Using GPAW 26.7.0 with PBE+D3(BJ), we search for the biaxial strain in the (100) plane that brings the minimum direct gap of W2Mo2SeS7 (Cm) to 1.196 eV within 0.020 eV. Calculations are available only at 0, +1, +2 and +3 %.

Starting at 0 % gives 1.286 eV. An end setting was tried first, and its result exceeded the target. Settings on one side are left, so +1 % is run next, yielding 1.187 eV. The result lies within tolerance, so the search stops after two runs.